Here 9 crystals of three elements are searched for an electronic permittivity of 4.584, within 0.100, with one candidate at a time calculated by PBEsol in Quantum ESPRESSO 7.5.

Values of the minimum direct gap for all candidates are available from earlier calculations and appear below.

| candidate | minimum direct gap (eV) |
|---|---|
| Si2SnO6 (C2) | 3.5 |
| NaHF2 (R-3m) | 7.0 |
| HfGe3O8 (Cmmm) | 1.9 |
| Mg2ZnO3 (I4/mmm) | 3.4 |
| MgGa2O4 (spinel) | 3.3 |
| SnSiO4 (P2_1/c) | 2.1 |
| ZrSi5N8 (I-4) | 3.3 |
| ZrZnN2 (P3m1) | 2.6 |
| MgHF (half-Heusler) | 4.1 |

The choice is guided by earlier results for crystals of three elements: in these, a larger minimum direct gap mostly comes with a lower electronic permittivity.

1. The search starts with SnSiO4, which gives 4.088.
2. With the result below the target, HfGe3O8 is chosen for its smaller minimum direct gap of 1.9 eV. It gives 4.603.

Since this is within the tolerance of the target value, this crystal is the one that was looked for, found after two runs.